The candidates are 10 crystals that contain manganese, and the target is a mean nearest-neighbour distance of 2.39 Å, within 0.02 Å. Calculations with PBE in GPAW 26.7.0 treat them one at a time. Each candidate comes with a known mean atomic mass, listed here.

```
candidate   structure  mean atomic mass (u)
MnCoSn4          I422                  98.1
MnFe2       CdI2 type                  55.5
NbMnP2          P-3m1                  52.4
BaMnIrAs2       I-4m2                 106.9
NbMnFe4         P-6m2                  61.9
MnFe3            P2/m                  55.6
CaMn3Te4        P-3m1                  89.4
SrMnFeBiO6         R3                  50.3
MnAgAs         P4/nmm                  79.2
MnCuP           P-62m                  49.8
```

For crystals that contain manganese, earlier results link a higher mean atomic mass with a larger mean nearest-neighbour distance in most cases, which indicates where to look next.

The first candidate is MnAgAs, with a mean nearest-neighbour distance of 2.55 Å.

Since the result exceeds the target, the next choice is NbMnFe4, whose mean atomic mass of 61.9 u is lower. It yields 2.50 Å.

This is too high, so a crystal with a lower mean atomic mass is next: NbMnP2, with 52.4 u. It gives 2.40 Å.

With this result the crystal sought is found, and no further candidates are examined.